# Screening of crystals of the WC type for a wanted lattice parameter c

Among 13 crystals of the WC type, one with a lattice parameter c of 3.2950 Å, within 0.0600 Å, is sought. The lattice parameter c is calculated for one candidate after another with SevenNet-0 in SevenNet 0.13.0. Each candidate is listed below with its mean atomic mass, known in advance.

| candidate | mean atomic mass (u) |
|---|---|
| HfS | 105.28 |
| CuRh | 83.23 |
| HfTe | 153.05 |
| NiCu | 61.12 |
| RhW | 143.38 |
| NbP | 61.94 |
| TaP | 105.96 |
| FePd | 81.13 |
| HfSe | 128.73 |
| MoP | 63.46 |
| CuRu | 82.31 |
| MoC | 53.98 |
| NbN | 53.46 |

It is known from earlier results for crystals of the WC type that the lattice parameter c is mostly larger when the mean atomic mass is higher. The search is directed accordingly. CuRh is calculated first and yields 4.3036 Å. This is too high, so a crystal with a lower mean atomic mass is taken next: NbN, with 53.46 u. It gives 2.9055 Å. From a linear estimate through the last two results, the target corresponds to a mean atomic mass of about 61.75 u. The closest remaining candidate is NbP, with 61.94 u, which yields 3.3309 Å. With this result, the search is concluded. This crystal meets the target.